Which of 9 crystals of space group P-6m2 has an elastic constant C13 of 105 GPa, within 7 GPa? The elastic constant C13 is calculated with PET-OMat-S in UPET 0.3.1 for one candidate at a time.

The table below lists the mean nearest-neighbour distance of every candidate, taken from earlier calculations.

```
candidate,mean nearest-neighbour distance (Å)
Al6CuPt,2.53
CoNiRu2,2.54
Ca3Se2S,2.94
AlCo6W,2.49
Ta2W3CN4,2.19
Rb4CuPBr3,3.14
NbCr4MoC6,2.08
LiLu2ZnIn2,2.91
Ga6CuRu,2.55
```

Among crystals of space group P-6m2, a larger mean nearest-neighbour distance mostly goes with a smaller value of elastic constant C13, according to earlier results. The search makes use of this.

1. The calculation for Al6CuPt, taken first, yields 62 GPa.
2. This result is too low, so the next candidate has a smaller mean nearest-neighbour distance: Ta2W3CN4, with 2.19 Å. It gives 222 GPa.
3. The last two results, joined by a straight line, point to a mean nearest-neighbour distance of about 2.44 Å. AlCo6W, with 2.49 Å, is the closest remaining candidate and gives 107 GPa.

This crystal fulfils the condition, which concludes the search.